We run VASP 6.6.1 with PBE on TiWN2 (R-3m) and change the pressure until the lattice parameter c lands on 15.1315 Å, within 0.0040 Å. The runs are limited to 0, 1.5, 3 and 6 GPa, and nothing in between.

Running first at 0 GPa, we get 15.1634 Å. Right now we are too high. Here the physics helps: pressure usually shortens the lattice parameters. That points us to 1.5 GPa, which gives 15.1409 Å. We move in the right direction, just not far enough. Next comes 3 GPa, and it gives 15.1188 Å. Between 1.5 GPa and 3 GPa there is no other setting, and the target of 15.1315 Å lies between their results. Neither is within the tolerance, so we report the closer one, 1.5 GPa, with 15.1409 Å. Linear interpolation puts the target at about 2.1 GPa.

This table collects the runs described above, in the order we did them.

| pressure (GPa) | c (Å) |
|---|---|
| 0 | 15.1634 |
| 1.5 | 15.1409 |
| 3 | 15.1188 |